We search 13 crystals of 5 elements for one with a volume per atom of 14.01 Å³, within 0.40 Å³, and calculate each candidate in turn with CHGNet 0.3.0 in the chgnet package. The following table gives the mean atomic mass, known in advance, for each candidate.

| candidate | structure | mean atomic mass (u) |
|---|---|---|
| LaScAlBiO6 | R3 | 51.6 |
| BaLaPbPO6 | F-43m | 61.0 |
| CsK2ScV2O8 | P-3m1 | 34.7 |
| BaSrTiRuO6 | P4mm | 47.0 |
| CsScWMoO8 | P3m1 | 48.8 |
| Li4MnFe3As4O16 | Pm | 28.8 |
| BaNaTiBiO6 | F-43m | 51.3 |
| Al2GaB3P3N3 | P31m | 24.3 |
| ScTiAlBiO6 | R3 | 42.5 |
| SrCaZrMnO6 | Pmmm | 37.0 |
| NaLi2TiCuSe4 | P-42m | 51.6 |
| ZrHfTi2Si4Ge4 | C2 | 64.0 |
| TiZn3NiSiO8 | R3m | 32.8 |

The choice of candidates follows earlier results for crystals of 5 elements, in which those with a higher mean atomic mass mostly show a larger volume per atom.

Our first calculation, for LaScAlBiO6, yields 12.40 Å³. Too low, so we pick BaLaPbPO6, with a higher mean atomic mass of 61.0 u, and get 14.04 Å³. That makes this crystal the one we want, and we stop here.